TaNb2N3 (P-6m2): locating a target mean nearest-neighbour distance as a function of thickness of a film with (11-20) faces

A target mean nearest-neighbour distance of 2.089 Å for TaNb2N3 (P-6m2), within 0.002 Å, is approached by varying the thickness of a film with (11-20) faces, with each run computed using PBEsol in the unnamed code. No settings other than 4.4, 5.9, 7.3 and 8.8 Å were available for the calculations.

A value of 2.138 Å results from the initial calculation at 8.8 Å. The value from the first run at an extreme setting was found to be too high, which left settings on one side only. 5.9 Å was taken next and gave 2.098 Å.

The last step went in the right direction but not far enough, so 4.4 Å is tried next, giving 2.090 Å. With this value, the target of 2.089 Å is reached within the tolerance after three runs, and the search was stopped.